This brief searches 13 crystals that contain indium for one whose band gap is 2.428 eV, to within 0.100 eV. Each candidate is calculated in turn with LAK, using VASP 6.6.1. These calculations start from structures that had already been relaxed with PBEsol. Each candidate is listed here with its mean atomic mass, which needs no new calculation.

```
candidate	mean atomic mass (u)
In2Se3 (P6_1)	93.3
Al2GaInN4 (P3m1)	36.8
GaInSbP (P3m1)	84.3
MgIn2As (Cm)	82.2
AgInTe2 (I-42d)	119.5
InNiCu (P3m1)	79.0
GaIn4N5 (R-3m)	59.9
ScInN2 (Pmmn)	46.9
GaInCu2Se4 (I-4)	78.4
Sc2Al2GaInN6 (Cm)	34.4
AlGaIn2Se6 (P-6m2)	80.0
InCuO (Cmme)	64.8
Al2In6SbAsP6 (Cm)	70.3
```

For crystals that contain indium, earlier results suggest that the mean atomic mass and the band gap tend to move in opposite directions. Candidates with a higher mean atomic mass are therefore expected to have a smaller band gap.

First in line is Al2In6SbAsP6, with a calculated value of 1.412 eV. Since the value is too low, we turn to ScInN2, with a lower mean atomic mass of 46.9 u. The result is 2.465 eV. This crystal is the one that was looked for, and the search ends here.